The question here is at which strain along the line at right angles to a shortest lattice vector under uniaxial stress the minimum direct gap of WTe2 (single layer) comes to 1.035 eV, to within 0.006 eV. Calculations with PBE in CP2K 2026.2 are used to find it. Keep in mind that runs are possible at -1.6, -0.8, 0, +0.8 and +1.6 % and at no other settings.

At -1.6 %, the first calculation yields 1.063 eV. Too high at the first, end-of-range setting. That leaves settings on one side only. The next, 0 %, gives 1.001 eV. A straight line through the last two runs reaches the target at about -0.88 %. The nearest setting available is -0.8 %, which gives 1.032 eV. This value is close enough to the target, so the search is finished.

All runs described above are summarised in the next table, in the order in which they were made.

```
strain (%)  minimum direct gap (eV)
-1.6                          1.063
0                             1.001
-0.8                          1.032
```